The question is at which strain along [010] under uniaxial stress the uniaxial stress of AlIn6Sb2As5 (Cm) reaches 0.622 GPa, within 0.060 GPa. Calculations with PET-OMat-S in UPET answer it. Runs are possible only at the following settings: -1, -0.5, +0.5 and +1 %.

Run 1: -1 %. Result: -0.617 GPa. Status: the value is too low. Known relation: more stretching needs more tensile stress. Next setting: -0.5 %. Result: -0.299 GPa. A linear estimate from the last two runs gives about +0.95 %. The closest setting available is +1 %. The run there gives 0.645 GPa. This lies within the tolerance. The search ends after three runs.